## Matching a wanted density within crystals of space group I4/mmm that contain cobalt

Out of 12 crystals of space group I4/mmm that contain cobalt, we want the one with a density of 7.0 g/cm³, within 0.2 g/cm³. Candidates are calculated in turn with PBEsol, using VASP. The mean atomic mass of each candidate is already known and listed here.

| candidate | mean atomic mass (u) |
|---|---|
| Co2NiSi6 | 38 |
| CoNi3 | 59 |
| EuCo2As2 | 84 |
| Sr3Co2Br2O5 | 52 |
| CoPt2 | 150 |
| Mg2CoNi4RhC2 | 47 |
| Co4Rh | 68 |
| LaCo2Ge2 | 80 |
| LaCo2C2 | 56 |
| V7Co | 52 |
| LaCo2Si2 | 63 |
| Al2CoIr | 76 |

For crystals of space group I4/mmm that contain cobalt, earlier results point to a pattern: when the mean atomic mass is higher, the density is mostly higher as well. We choose candidates with that in mind.

We start with CoNi3: 9.4 g/cm³.

That is too high, so the next pick has a lower mean atomic mass: Co2NiSi6, at 38 u. It gives 5.1 g/cm³.

A straight line through the last two results puts the target at a mean atomic mass of about 47 u. The nearest remaining candidate is Mg2CoNi4RhC2, at 47 u, and it gives 7.1 g/cm³.

That is close enough to 7.0 g/cm³. This crystal is the answer, and the search took three runs.